The task is to locate the thickness of a film with (110) faces at which Li2ClF (P4/mmm) reaches a surface energy of -0.05 J/m², with a tolerance of 0.01 J/m². Calculations were done with r2SCAN in the unnamed plane-wave code. Only the following settings can be checked: 7.1, 11.8, 16.5 and 21.2 Å.

At 11.8 Å, the starting point, the result is -0.08 J/m².

Since the value is too low and the direction is not yet known, a second run was made at 7.1 Å. It gives -0.05 J/m². The result meets the target (-0.05 J/m²) within tolerance. Search complete.